The question was at which biaxial strain in the (0001) plane the in-plane stress of HfTiSi2C4 (P3m1) reaches 9.6 GPa, to within 1.0 GPa. I've tried to answer it with PBE calculations in VASP 6.6.1. We can run at -3, -1.5, +1.5 and +3 %, but not at anything in between or beyond those.

A first calculation at +1.5 % came out at 4.9 GPa. So far the value had come out too low. As more stretching needs more tensile stress, the sensible next step was +3 %, and that run gave 9.3 GPa. That falls within the tolerance, so no further runs were needed.